We sought the pressure at which AlNi3 (Fm-3m) had a density of 7.902 g/cm³, within 0.020 g/cm³, and answered the question with PBEsol in VASP. Only the settings 0, 3, 6 and 12 GPa were open to calculation.

Starting at 0 GPa, the calculation gave 7.696 g/cm³. So far the result had been too low. It is known that pressure raises the density. The search therefore moved to 6 GPa, and this gave 7.915 g/cm³. The result was therefore close enough to the target of 7.902 g/cm³, and no further runs were made.